Question: which of 14 crystals with the spinel structure that contain selenium has a formation energy of -0.7930 eV/atom, within 0.0500 eV/atom? The formation energy is calculated with PBE in VASP 6.6.1, one candidate at a time. The table lists the volume per atom of each candidate, as known from earlier calculations.

```
candidate  volume per atom (Å³)
Cr2CdSe4                   22.9
Y2ZnSe4                    27.4
Sm2NiSe4                   27.5
Y2CdSe4                    29.4
Y2MgSe4                    28.5
ZnCr2Se4                   21.2
Co2CuSe4                   18.0
ZnAl2Se4                   21.8
V2ZnSe4                    21.5
ZnFe2Se4                   19.2
MgCr2Se4                   22.2
Al2CdSe4                   23.5
ZnCo2Se4                   18.9
Y2MnSe4                    27.9
```

Earlier results for crystals with the spinel structure that contain selenium show that a larger volume per atom mostly goes with a lower formation energy, which guides the choice.

Starting with ZnFe2Se4, the calculated formation energy is -0.2913 eV/atom. The result is too high. Next comes Cr2CdSe4, whose volume per atom is larger (22.9 Å³). It gives -0.5624 eV/atom. To come down, the next choice is Al2CdSe4, whose volume per atom of 23.5 Å³ is larger. It gives -0.7700 eV/atom. That matches the target of -0.7930 eV/atom, so this is the crystal sought, found after three runs.